The task is to locate the biaxial strain in the (110) plane at which HfRu (CsCl type) reaches a volume per atom of 16.156 Å³, with a tolerance of 0.030 Å³. Calculations were done with PBEsol in the unnamed plane-wave code. Only the following settings can be checked: -3, -2, -1 and 0 %.

The first run, at -3 %, gives 15.953 Å³. So far the value is too low, and stretching a crystal usually gives it more volume. On that basis -1 % is next. Outcome: 16.343 Å³. A straight line through the last two runs reaches the target at about -2.0 %. The nearest available setting is -2 %, which gives 16.149 Å³. With 16.149 Å³ at -2 %, the target is reached in three runs.